Matching a target in-plane stress in LaSc3O6 (Imm2) through the biaxial strain in the (010) plane

To find the biaxial strain in the (010) plane at which the in-plane stress of LaSc3O6 (Imm2) comes to 1.573 GPa (within 0.300 GPa), I ran SevenNet-0+D3(BJ) calculations in SevenNet 0.13.0. The available runs are at -1, -0.5, +0.5 and +1 %, and computing at any other setting was not possible.

A first run at -1 % yields -3.224 GPa. Given that more stretching needs more tensile stress and that the result is too low, -0.5 % is next. That run returned -1.607 GPa. Linearly, the last two runs point to about +0.48 %. I used +0.5 %, the nearest setting, and got 1.592 GPa. This one is within tolerance: 1.592 GPa at +0.5 %. That makes three runs in all.

If you want to check the numbers, every run is in the table below, in the order of the steps above.

```
strain (%)  in-plane stress (GPa)
-1                         -3.224
-0.5                       -1.607
0.5                         1.592
```